# Volume per atom screening of crystals that contain palladium

We search 15 crystals that contain palladium for a volume per atom of 22.474 Å³ within 0.400 Å³, running MACE-MPA-0 in MACE on one candidate after another.

The following table gives the mean atomic mass of every candidate.

| candidate | structure | mean atomic mass (u) |
|---|---|---|
| PdWMoSi3 | Amm2 | 78 |
| Cu3Pd | P6_3/mmc | 74 |
| NiPd3Pt2Ge3 | Pm | 110 |
| Co4PdPt5 | P4/m | 132 |
| Fe3Pd3Pt2 | P-4m2 | 110 |
| PdRuSiGe | P4mm | 77 |
| ScTaPd2Sn2 | R3m | 113 |
| Lu4MgZnPd2 | R-3m | 125 |
| PdSiAs | half-Heusler | 70 |
| NiCu2Pd3Sn2 | Pmmm | 93 |
| PdPtS2 | Pmmm | 91 |
| Ni8Pd3Pt | C2/m | 82 |
| FePdPt2 | P4/mmm | 138 |
| Ni5PdGe3 | Amm2 | 69 |
| PdPtTe2 | P-3m1 | 139 |

For crystals that contain palladium, earlier results link a higher mean atomic mass to a larger volume per atom in most cases, and the search follows this trend. The search begins with Lu4MgZnPd2. Its volume per atom comes out at 21.748 Å³. The result falls short of the target. We move to a higher mean atomic mass and take Co4PdPt5 (132 u), which yields 14.220 Å³. The value for Co4PdPt5 goes the wrong way despite its mean atomic mass. The rule of thumb has limits, and the search carries on. To raise the value, we pick a crystal with a higher mean atomic mass, PdPtTe2 at 139 u. It gives 22.534 Å³. That value meets the target, which identifies this crystal and ends the search.